Task: determine the share of Ta replaced by V for which the volume per atom of TaNbC2 (C2/m) equals 9.905 Å³ to within 0.050 Å³, using PET-OMAD-S calculations in UPET. We may carry out runs at 0, 33.3, 66.7 and 100 % and at no intermediate or additional settings.

At 66.7 % the result is 10.313 Å³. The value is above the target. With a single run the direction is unknown, so we try 33.3 %, which gives 10.678 Å³.

Reversing direction, at 100 % the result is 9.923 Å³. This is within the tolerance of the target, so the search ends here.